Selection of a crystal by surface energy from films with (11-20) faces

Among 11 films with (11-20) faces, one with a surface energy of 0.96 J/m², within 0.05 J/m², was sought. Candidates were calculated one after another with r2SCAN in the unnamed plane-wave code. Earlier calculations had already given the mean nearest-neighbour distance for every candidate. These values are shown in the table.

| candidate | crystal structure | film | mean nearest-neighbour distance (Å) |
|---|---|---|---|
| GaInBiAs(11-20) | R3m | 11.0 Å | 2.56 |
| TiWC2(11-20) | P-6m2 | 5.4 Å | 2.02 |
| AlIn4Sb3As2(11-20) | R3m | 4.5 Å | 2.63 |
| SiC2(11-20) | P3m1 | 5.9 Å | 1.61 |
| ZnInAsTe(11-20) | R3m | 8.6 Å | 2.52 |
| NaCrS2(11-20) | R-3m | 8.8 Å | 2.46 |
| NiTe(11-20) | NiAs type | 4.0 Å | 2.50 |
| Al4PN3(11-20) | P3m1 | 6.5 Å | 1.88 |
| GaInSbAs(11-20) | R3m | 8.5 Å | 2.57 |
| MgZnO2(11-20) | P3m1 | 8.2 Å | 1.92 |
| CdHgTeS(11-20) | R3m | 8.7 Å | 2.56 |

Among films with (11-20) faces, a larger mean nearest-neighbour distance had mostly gone with a lower surface energy in earlier results. The search used this as a guide, within films with (11-20) faces only. The first candidate was AlIn4Sb3As2(11-20), with a calculated surface energy of 0.41 J/m². Too low. A smaller mean nearest-neighbour distance was sought, and NaCrS2(11-20), at 2.46 Å, gave 0.97 J/m². NaCrS2(11-20) met the target with 0.97 J/m², after two runs.